This exercise finds the share of Cd replaced by Zn giving CdO (rock salt) a Young's modulus of 133.6 GPa, within 2.0 GPa. All runs are PBE calculations in VASP 6.6.1. Only the settings 0, 25, 50, 75 and 100 % are available for runs.

The search begins at 0 %, with a result of 120.3 GPa. The first result, taken at an end of the range, was too low. This leaves only one direction open. Running with 25 % gives 126.4 GPa.

The last two runs define a line that meets the target near 55 %. Running at 50 %, the nearest setting, gives 133.2 GPa. This falls within the tolerance. The search is complete after three runs.